## Ga2S3 (Cc): the pressure required for a given density

It was to be found at which pressure the density of Ga2S3 (Cc) comes to 4.102 g/cm³, within 0.030 g/cm³. For this, calculations were run with r2SCAN in the unnamed plane-wave code. The settings at which runs are possible are limited to 0, 2, 4 and 8 GPa.

A first run was made at 0 GPa and gave 3.561 g/cm³.

The run so far gave a value that is too low, and pressure raises the density. This points towards 2 GPa, which was run next and gave 3.737 g/cm³.

The last two runs, joined by a straight line, reach the target at about 6.1 GPa. The run at 8 GPa, the nearest available setting, gave 4.117 g/cm³.

With this result the target of 4.102 g/cm³ is reached within the tolerance, and the search was ended after three runs.